We sought the share of Si replaced by Hf at which the density of SiO2 (P4_2/mnm) reaches 9.3 g/cm³ to within 0.3 g/cm³, using r2SCAN calculations in VASP. Runs are available at 0, 25, 50, 75 and 100 % and at no other settings.

The search started at 0 %, where the value obtained was 4.3 g/cm³.

The result at the limiting setting was too low, which left a single direction open for the search. The value obtained with 25 % was 6.0 g/cm³.

A linear estimate based on the last two runs places the target near 74 %. We therefore calculated at 75 %, the closest available setting, and obtained 8.6 g/cm³.

A straight line through the last two points reaches the target at about 88 %. The nearest available setting is 100 %, which gave 9.4 g/cm³.

With this value inside the tolerance, the search was concluded.

The following table gathers every run mentioned in this section, arranged in the order in which each was made.

```
share replaced (%)  density (g/cm³)
0                               4.3
25                              6.0
75                              8.6
100                             9.4
```